**Selecting from crystals that contain gold a crystal of given maximum zone-centre phonon frequency without LO shift**

We seek, among 12 crystals that contain gold, a crystal with a maximum zone-centre phonon frequency without LO shift of 677.6 cm⁻¹ to within 10.0 cm⁻¹. Each candidate is calculated in turn with LDA, using GPAW. The table below gives the mean nearest-neighbour distance of every candidate, taken from earlier calculations.

```
candidate     structure  mean nearest-neighbour distance (Å)
AuSn2          fluorite                                2.864
MgAuSb     half-Heusler                                2.767
Al2Au      antifluorite                                2.582
ZrAlAu     half-Heusler                                2.687
Au4BrN            P-43m                                2.056
AlGaAu     half-Heusler                                2.590
HfAu2Sn         Heusler                                2.907
HfAlAu     half-Heusler                                2.673
NaAuS          P6_3/mmc                                2.643
Ca2AgAu         Heusler                                3.070
Ga2Au      antifluorite                                2.615
Li3Au             Fm-3m                                2.656
```

Earlier results for crystals that contain gold show that those with a larger mean nearest-neighbour distance mostly have a lower maximum zone-centre phonon frequency without LO shift. This guides the choice among the candidates.

The search starts with Ga2Au, and the result is 159.1 cm⁻¹.

Being too low, this points towards a smaller mean nearest-neighbour distance. The candidate Au4BrN, with a mean nearest-neighbour distance of 2.056 Å, gives 681.4 cm⁻¹.

The value lies within the tolerance, so this is the crystal the search was meant to find.